# Search over pressure for the maximum zone-centre phonon frequency without LO shift of GaInSeS (P-6m2)

GaInSeS (P-6m2): the pressure that gives a maximum zone-centre phonon frequency without LO shift of 327 cm⁻¹ within 2 cm⁻¹ is sought. Each run uses MACE-MPA-0+D3(BJ) in MACE. Runs are possible only at 0, 2, 4 and 6 GPa.

The first calculation, at 0 GPa, returns 302 cm⁻¹. Run one sat at the edge of the available settings and came out too low. With one side left to search, 2 GPa is next. Result: 315 cm⁻¹. Straight-line estimate: 3.8 GPa. Next run at 4 GPa, the nearest available, returns 327 cm⁻¹. This result is close enough to 327 cm⁻¹, and the search ends.